**Selection of crystals of space group P4/mmm by Young's modulus**

The aim is to identify, among 10 crystals of space group P4/mmm, a crystal whose Young's modulus is 203.4 GPa within 9.0 GPa. Calculations with PBEsol in VASP are performed on one candidate at a time.

For each candidate the volume per atom is known from prior calculations, as set out below.

| candidate | volume per atom (Å³) |
|---|---|
| Ta3W | 17.089 |
| NaAgBr2 | 23.983 |
| LuIn2Ge | 21.582 |
| SrNiO2 | 12.594 |
| WSO2 | 16.967 |
| TiSiPb2O6 | 11.171 |
| NiPd | 12.601 |
| Ca2TiSnO6 | 12.249 |
| CsLiBr2 | 37.752 |
| InAuSn2 | 23.243 |

The choice of candidates rests on earlier findings for crystals of space group P4/mmm, according to which their volumes per atom and Young's moduli mostly vary in opposite directions.

The initial candidate, InAuSn2, gives a value of 21.4 GPa.

As the result is too low, Ca2TiSnO6 is chosen next, its volume per atom of 12.249 Å³ being smaller. It produces 241.4 GPa.

A linear estimate based on the last two calculations gives a volume per atom of approximately 14.148 Å³. The search continues with NiPd, whose volume per atom of 12.601 Å³ is the nearest available, and obtains 216.7 GPa.

The value lies above the target. The next candidate is therefore Ta3W, with a larger volume per atom of 17.089 Å³, and its calculation yields 201.3 GPa.

The value lies within the tolerance of the target, and the crystal sought has been identified after four runs.